Calculations with VASP 6.6.1 at the r2SCAN level are used to find the share of Te replaced by Se at which TaMoTe4 (single layer) has a mean nearest-neighbour distance of 2.56 Å ± 0.01 Å. No runs are provided outside the set 0, 25, 50, 75 and 100 %.

The first run, at 25 %, gives 2.66 Å. The result is too high. A second point at 50 % is needed to establish the direction. It gives 2.62 Å.

The change was in the right direction but short of the target. At 75 %, the result is 2.58 Å. The value moved toward the target but did not reach it, so 100 % is tried next. It gives 2.56 Å. This value meets the target within the tolerance, and the search is finished after four runs.

The runs described above are listed below in the order in which they were made.

```
share replaced (%)  mean nearest-neighbour distance (Å)
25                                                 2.66
50                                                 2.62
75                                                 2.58
100                                                2.56
```